Here's a search through 10 crystals that contain phosphorus for a volume per atom of 25.06 Å³ (tolerance 0.10 Å³). Each volume per atom is a GFN1-xTB calculation in tblite, done one candidate at a time. These are the candidates, along with their mean atomic mass, which is already known:

```json
[
  {"candidate": "Al3In3AsP5 (P3m1)", "mean atomic mass (u)": 54.6},
  {"candidate": "Al3InAsP3 (Amm2)", "mean atomic mass (u)": 45.5},
  {"candidate": "Al2GaAs2P (P1)", "mean atomic mass (u)": 50.8},
  {"candidate": "Al2Ga4As3P3 (C2)", "mean atomic mass (u)": 54.2},
  {"candidate": "In7As3P4 (R3m)", "mean atomic mass (u)": 82.3},
  {"candidate": "AlGa2AsP2 (C222_1)", "mean atomic mass (u)": 50.5},
  {"candidate": "AlIn3P4 (R3m)", "mean atomic mass (u)": 61.9},
  {"candidate": "Al2GaInAsP3 (Amm2)", "mean atomic mass (u)": 50.8},
  {"candidate": "In7BAs2P6 (Pm)", "mean atomic mass (u)": 71.9},
  {"candidate": "AlB5P3N3 (C2)", "mean atomic mass (u)": 18.0}
]
```

Looking at earlier results for crystals that contain phosphorus, those with a higher mean atomic mass tend to have a larger volume per atom. I used that to pick candidates. I started with Al2GaInAsP3, which gives 22.70 Å³. Since the result is below the target, I picked a crystal with a higher mean atomic mass, Al3In3AsP5 with 54.6 u, and got 23.85 Å³. That's too low, so next is a crystal with a higher mean atomic mass: AlIn3P4, at 61.9 u. It gives 25.11 Å³. This one meets the target of 25.06 Å³, so the search ends here after three runs.